The search concerns 10 crystals that contain aluminium, of which one with an effective hole mass of 1.03 mₑ (within 0.03 mₑ) is wanted. Each effective hole mass is calculated separately with SCAN in VASP.

The table below lists the minimum direct gap of the candidates as known from earlier calculations.

| candidate | structure | minimum direct gap (eV) |
|---|---|---|
| Al4As3P | P-43m | 1.6 |
| Al4InP5 | R3m | 2.5 |
| Al2GaInN4 | Pm | 2.1 |
| Sc2AlInO6 | P-6m2 | 3.2 |
| MgAl2SnO6 | R32 | 2.2 |
| InAlN2 | P3m1 | 1.3 |
| Al4Sb3As | I-42m | 1.3 |
| AlAuAsCl | R3m | 1.2 |
| CaZrAl2O6 | R32 | 4.2 |
| La2AlBiO6 | P-6m2 | 3.0 |

The choice is guided by earlier results for crystals that contain aluminium, in which those with a larger minimum direct gap mostly have a larger effective hole mass.

An effective hole mass of 0.37 mₑ is obtained for the first candidate, AlAuAsCl. Too low a value is obtained, so the search moves to a larger minimum direct gap. For La2AlBiO6, with 3.0 eV, the result is 1.05 mₑ. The target is met by this crystal, so no further candidates are examined.